Screening of crystals of three elements for a target maximum zone-centre phonon frequency without LO shift

Which of 15 crystals of three elements has a maximum zone-centre phonon frequency without LO shift of 841.5 cm⁻¹, within 30.0 cm⁻¹, is determined by calculating the maximum zone-centre phonon frequency without LO shift for one candidate at a time with PET-OMAD-S in UPET. For each candidate, the mean nearest-neighbour distance has been obtained in earlier calculations. The values are as follows.

```
candidate,mean nearest-neighbour distance (Å)
Ge3SnS4 (Cmmm),2.68
CuAg11Sn4 (Fmm2),2.87
Sn6Te5Se (P2/m),3.08
InAuTe2 (R3m),2.75
Ga3AlAs4 (R3m),2.45
AlIn4P5 (I-4),2.46
Ag3Hg3Sn2 (Pmm2),2.93
Nb3CN (R3m),2.17
ZnWS4 (P2/c),2.28
CdCN2 (R-3m),1.52
ScAuSe2 (P3m1),2.58
CdPtF6 (R-3),1.98
PtMo6Si (Pm-3),2.47
MoPbO4 (I4_1/a),1.92
Zr3Zn4W3 (Amm2),2.51
```

The choice is guided by earlier results for crystals of three elements, in which a larger mean nearest-neighbour distance mostly came with a lower maximum zone-centre phonon frequency without LO shift.

The first candidate is Nb3CN, with a calculated maximum zone-centre phonon frequency without LO shift of 622.2 cm⁻¹. As the last value lies below the target, CdPtF6, with a smaller mean nearest-neighbour distance of 1.98 Å, follows. It yields 593.7 cm⁻¹. For CdPtF6, the result departs from the target, against the expected tendency. This shows that more than the mean nearest-neighbour distance is involved. The search proceeds. With the result too low, MoPbO4 is calculated next, as its mean nearest-neighbour distance of 1.92 Å is smaller. The value obtained is 848.4 cm⁻¹. This crystal is therefore the one sought, and the search ends after three runs.